Our task is to find the biaxial strain in the (001) plane that brings the density of TaNb3C4 (Cmmm) to 9.04 g/cm³, within 0.02 g/cm³. Each trial is a calculation with MACE-MPA-0, run in MACE. Runs can only be made at -2, -1, 0, +1 and +2 %.

At 0 %, the starting point, the value comes out as 9.27 g/cm³.

Here the result is too high. Since stretching a crystal usually lowers its density, we can tell where to look rather than guess. The next run uses +1 %, and it yields 9.16 g/cm³.

Following the straight line through the last two runs leads to about +2.1 %. So the next run is at +2 %, which yields 9.04 g/cm³.

We are now within the tolerance, and the search is complete.

For reference, all of these runs are collected in the table that follows. They appear in the order in which they were carried out.

```
strain (%)	density (g/cm³)
0	9.27
1	9.16
2	9.04
```